Among 9 crystals of space group P-3m1 that contain selenium, which one has a volume per atom of 27.1 Å³ to within 0.3 Å³? I find out by calculating candidates one by one with HSE06+D3, in VASP 6.6.1. I list the candidates with their mean atomic mass, which is known in advance.

| candidate | mean atomic mass (u) |
|---|---|
| Bi4As2Se3 | 135.85 |
| ZrSn3Se8 | 89.93 |
| Bi4P2Se3 | 126.09 |
| Mg2Al2Se5 | 55.27 |
| Sb2Se3 | 96.09 |
| WSeS | 98.29 |
| In2TeSe | 109.05 |
| Bi4Sb2Se3 | 146.26 |
| In2Se3 | 93.31 |

Earlier results for crystals of space group P-3m1 that contain selenium show that those with a higher mean atomic mass mostly have a larger volume per atom, and I use this to guide the choice. Beginning with Bi4Sb2Se3, I get 30.0 Å³. Too high. I therefore pick Bi4P2Se3, whose mean atomic mass is lower at 126.09 u, and obtain 26.9 Å³. This crystal fits 27.1 Å³, and it ends the search after two runs.